## A screen of crystals that contain phosphorus by density

The aim is to find, among 16 crystals that contain phosphorus, a crystal whose density is 4.97 g/cm³ to within 0.30 g/cm³. Candidates were calculated one after another using r2SCAN in VASP. The known mean atomic masses of the candidates are as follows.

| candidate | mean atomic mass (u) |
|---|---|
| Al2AsP (P4/mmm) | 40 |
| MgBeGe2P4 (I-4) | 38 |
| Ag6AsPSe8 (Pm) | 87 |
| B3AsP2 (Cm) | 28 |
| Al3Ga2P4N (Imm2) | 36 |
| GaInAsP (P222_1) | 73 |
| MoP (NiAs type) | 63 |
| Hf3P4 (I-43d) | 94 |
| AlIn4P4N (R3m) | 62 |
| Al2AsP (Pmn2_1) | 40 |
| In7As3P4 (R3m) | 82 |
| BiP (R3m) | 120 |
| NbWPC (Pmma) | 80 |
| In2PTe (Imma) | 97 |
| Mn2P (I4/mcm) | 47 |
| Ta2AsP (Cm) | 117 |

In earlier results for crystals that contain phosphorus, crystals with a higher mean atomic mass have mostly shown a higher density. This observation is used to choose among the candidates.

1. For BiP, the first candidate, the calculated density is 7.62 g/cm³.
2. As the result exceeds the target, the search moves to a lower mean atomic mass. The next candidate, Ag6AsPSe8 (87 u), yields 5.79 g/cm³.
3. The last two results define a straight line. It reaches the target at a mean atomic mass of about 72 u. Among those left, GaInAsP is closest, at 73 u, and gives 4.99 g/cm³.

The result falls within the tolerance, so this crystal is the one that was looked for, and the search ends after three runs.